Using MACE-MPA-0+D3(BJ) in MACE 0.3.16, we search for the biaxial strain in the (001) plane at which the mean nearest-neighbour distance of BiBrO (P4/nmm) equals 2.6241 Å to within 0.0010 Å. The only settings at which we can run the calculation are 0, +0.8, +1.6 and +2.4 %.

The first run, at +2.4 %, gives 2.6419 Å.

To correct a value that is too high, we use the fact that stretching a crystal usually moves its atoms apart. It points to +1.6 % as the next setting, for which we find 2.6331 Å.

A linear estimate from the last two runs places the target near +0.78 %. The nearest setting we can use is +0.8 %, and there the calculation gives 2.6245 Å.

Since this is within the tolerance of the target, the search ends at this point.